Exercise: which of 8 crystals of space group Pnma has a maximum zone-centre phonon frequency without LO shift of 543 cm⁻¹, within 10 cm⁻¹? The maximum zone-centre phonon frequency without LO shift is calculated with PET-OMat-S in UPET, one candidate at a time.

The table lists the volume per atom for each candidate. These values come from earlier calculations.

```
candidate,volume per atom (Å³)
Mg3AsN,15.330
NaAgSe,21.983
Rh2P,13.505
SrCaO2,16.257
CaCuBi,24.341
LiFeAsO4,11.659
NiSi,12.120
NiReP,12.108
```

Among crystals of space group Pnma, a larger volume per atom mostly goes with a lower maximum zone-centre phonon frequency without LO shift. This is known from earlier results, and it guides our choice.

We start with CaCuBi. The result is 201 cm⁻¹.

The value is below the target. The next candidate should have a smaller volume per atom. We take Mg3AsN, whose volume per atom is 15.330 Å³. The result is 545 cm⁻¹.

This is the crystal sought. We found it after two runs.